The strain along [0001] under uniaxial stress at which the volume per atom of LaCeBr6 (P-6) reaches 31.737 Å³, within 0.004 Å³, is sought. It is determined by calculations with MACE-MPA-0 in MACE 0.3.16. Calculations are available only at the settings -1.5, 0, +1.5 and +3 %.

At 0 %, a value of 31.792 Å³ is obtained.

As the result is too high and a single run does not indicate the direction, a second calculation is performed at -1.5 %, yielding 31.867 Å³.

On a straight line through the last two results the target lies near +1.1 %. This is approximated by +1.5 %, which gives 31.749 Å³.

Since the target was approached but not reached, the search is continued to +3 %, where 31.740 Å³ is obtained.

The target of 31.737 Å³ is thus reached at +3 %, with 31.740 Å³.